The aim is to find the biaxial strain in the (0001) plane at which Sc3In2N5 (R-3m) attains a mean nearest-neighbour distance of 2.2748 Å, to within 0.0020 Å. Calculations with MACE-MPA-0+D3(BJ) in MACE provide the answer. Only the settings -1.5, -0.75, 0, +0.75 and +1.5 % enter the calculations, so the answer must come from among them.

We begin at 0 % and obtain 2.2585 Å. The value so far is too low. Since stretching a crystal usually moves its atoms apart, the search moves to +1.5 %, which gives 2.2761 Å.

This meets the target of 2.2748 Å within the tolerance, so no further runs are needed. An interpolation between the runs locates exactly 2.2748 Å near +1.389 %.